Among 9 crystals of space group C2/m, one is to be found whose formation energy equals -2.588 eV/atom within a tolerance of 0.090 eV/atom. The candidates are calculated one after another, with MACE-MPA-0 in MACE. The following values of the mean nearest-neighbour distance are available from earlier calculations.

<table>
<tr><th>candidate</th><th>mean nearest-neighbour distance (Å)</th></tr>
<tr><td>FePt3</td><td>2.715</td></tr>
<tr><td>Mg4SiGeO8</td><td>1.886</td></tr>
<tr><td>Ta2VMoC4</td><td>2.159</td></tr>
<tr><td>NbGaO4</td><td>1.911</td></tr>
<tr><td>ZnAl4CdO8</td><td>1.888</td></tr>
<tr><td>Fe2Pt</td><td>2.582</td></tr>
<tr><td>Hf5C2N3</td><td>2.263</td></tr>
<tr><td>YIn4N5</td><td>2.322</td></tr>
<tr><td>YSc5N6</td><td>2.240</td></tr>
</table>

Among crystals of space group C2/m, a larger mean nearest-neighbour distance has mostly been found to go with a higher formation energy. The choice of candidates is guided accordingly. For Hf5C2N3, taken first, the formation energy comes out as -1.570 eV/atom. Since the result exceeds the target, the next candidate should have a smaller mean nearest-neighbour distance. NbGaO4 is chosen (1.911 Å), and -2.446 eV/atom is obtained. This is too high, so a crystal with a smaller mean nearest-neighbour distance is taken next: Mg4SiGeO8, whose mean nearest-neighbour distance is 1.886 Å. It gives -2.627 eV/atom. This meets the target: Mg4SiGeO8 gives -2.627 eV/atom.